### A search of crystals that contain gallium for a given band gap

Exercise: which of 10 crystals that contain gallium has a band gap of 0.846 eV, within 0.030 eV? The band gap is calculated one candidate at a time with PBE+D3(BJ) in GPAW 26.7.0. These calculations start from structures relaxed with PBEsol.

The table lists the known mean atomic mass of every candidate.

```
candidate     structure  mean atomic mass (u)
GaAsO4           P3_121                  34.8
LiGa2CuS4          Ama2                  42.3
Al4GaInP6          P3m1                  39.9
GaIn2Sb2As         Imm2                 103.0
AlGaAsP          Pmc2_1                  50.7
MgAlGa3CdSe8        R3m                  71.8
AlGaSe3              Cm                  66.7
Ga2InAsP2          Imm2                  65.2
AlGa7As5P3           Cm                  61.4
LiGa2CuS4         I-42m                  42.3
```

Among crystals that contain gallium, a higher mean atomic mass mostly goes with a smaller band gap, according to earlier results. The search uses this rule.

Start with LiGa2CuS4 (I-42m). The result is 1.298 eV. The result exceeds the target. We therefore choose AlGaAsP, whose mean atomic mass is higher (50.7 u), and obtain 1.156 eV. The line through the two most recent results reaches the target near a mean atomic mass of 69.0 u. We take AlGaSe3 (66.7 u) and obtain 0.765 eV. A straight line through the last two results puts the target at a mean atomic mass of about 63.4 u. Of the remaining candidates, Ga2InAsP2 comes nearest (65.2 u). It gives 0.779 eV. The result falls short of the target. We therefore choose AlGa7As5P3, whose mean atomic mass is lower (61.4 u), and obtain 1.022 eV. The search for a crystal with 0.846 eV ends without a match. The rule and the results so far place the required mean atomic mass between 61.4 u and 65.2 u. No untried candidate has mean atomic mass in this range. The closest of the computed values was that of Ga2InAsP2, namely 0.779 eV.